**Data on Sn3Te4 (R-3m): volume per atom versus biaxial strain in the (0001) plane**

The search described below seeks the biaxial strain in the (0001) plane at which Sn3Te4 (R-3m) has a volume per atom of 34.22 Å³, within 0.04 Å³, with every run done with rVV10 in the unnamed plane-wave code. Runs are available at -0.75, 0, +0.75 and +1.5 % and at no other settings, which means the setting in question can only be one of these.

The first run, at -0.75 %, gives 33.94 Å³.
It is known that stretching a crystal usually gives it more volume. With the current value too low, this pointed the search toward +0.75 %, and the run there gave 34.35 Å³.
A linear estimate from the last two results places the target near +0.27 %. The closest setting available is 0 %, where the value is 34.14 Å³.
Although 34.22 Å³ falls between the results of the adjacent settings 0 % and +0.75 %, neither lies within the tolerance, so the search ends without a match. The best available setting is 0 %, giving 34.14 Å³, and interpolating linearly between the two results gives about +0.29 %.

Each run mentioned above appears in the table that follows, listed in the sequence in which it was made.

\begin{tabular}{lr}
\hline
strain (\%) & volume per atom (Å³) \\
\hline
-0.75 & 33.94 \\
0.75 & 34.35 \\
0 & 34.14 \\
\hline
\end{tabular}